The question was at which biaxial strain in the (0001) plane the density of Si3GeSn4 (R3m) comes to 4.786 g/cm³, within 0.007 g/cm³. We answered it with PBEsol calculations in the unnamed plane-wave code. No setting other than -1, -0.5, 0, +0.5 and +1 % is accessible to the calculations.

The first run, at 0 %, gave 4.823 g/cm³.

So far the result is too high. It is known that stretching a crystal usually lowers its density. The search therefore moves to +0.5 %. There the value is 4.790 g/cm³. This meets the tolerance. In total, the search required two runs.